At which strain along [100] under uniaxial stress does the mean nearest-neighbour distance of InCd3 (Immm) reach 2.9504 Å, within 0.0050 Å? Calculations with PBEsol in VASP 6.6.1 answer this. The available settings are limited to -1.6, -0.8, 0, +0.8 and +1.6 %.

Starting at 0 % gives a value of 2.9256 Å.

So far the value was too low. The next setting, +1.6 %, lies on the side indicated by the fact that stretching a crystal usually moves its atoms apart. Its result was 2.9721 Å.

A straight line through the last two runs reaches the target at about +0.85 %. The nearest available setting, +0.8 %, gives 2.9487 Å.

The target of 2.9504 Å is met within the tolerance, and the search is complete.